Searching crystals that contain cadmium for a target mean nearest-neighbour distance

A mean nearest-neighbour distance of 3.076 Å is wanted, within 0.030 Å. The candidates are 12 crystals that contain cadmium. Each is calculated in turn, with PBE+D3(BJ) in VASP.

The mean atomic mass is already known for each candidate. It is listed below.

```
candidate   structure  mean atomic mass (u)
Mg2ZnCdCl8        P-1                 42.50
CdSe4S         Pmn2_1                 76.73
Cd3HgS4            Pm                 83.26
CdPbS2          P-6m2                 95.93
Cd2PbI6           R3m                132.60
CdBr2          P6_3mc                 90.74
Mg3CdO4          P4mm                 31.17
CdSbSe3          C2/m                 94.22
HfGa2CdO6       P-3m1                 52.63
Cd2SbPTe6          Cm                114.32
Cd2HgTeS2        P3m1                102.86
MgCdTe2           R3m                 97.98
```

It has been found for crystals that contain cadmium that, where the mean atomic mass is higher, the mean nearest-neighbour distance is mostly larger as well. This guides the search.

1. For Cd3HgS4, taken first, a mean nearest-neighbour distance of 2.540 Å is found.
2. The result is too low. A higher mean atomic mass is therefore sought. Cd2SbPTe6 is chosen (114.32 u), and it gives 2.745 Å.
3. Too low a value is found. Next comes Cd2PbI6, whose mean atomic mass is higher, at 132.60 u. The result is 3.082 Å.

This is the crystal that was looked for, and the search ends.